### Adjusting the strain along [010] under uniaxial stress to reach a wanted mean nearest-neighbour distance in Al2Ga4AsP5 (Pmm2)

The task is to find the strain along [010] under uniaxial stress that brings the mean nearest-neighbour distance of Al2Ga4AsP5 (Pmm2) to 2.367 Å, within 0.001 Å. Each run is a calculation with PBEsol in the unnamed code. The allowed settings are -1.5, -1, -0.5 and 0 %, and no others.

Start with a run at 0 %. This gives 2.370 Å. The value so far is too high. We know that stretching a crystal usually moves its atoms apart. This tells us which side to search. The next setting is -0.5 %, and it gives 2.367 Å. This is within the tolerance. The search ends here.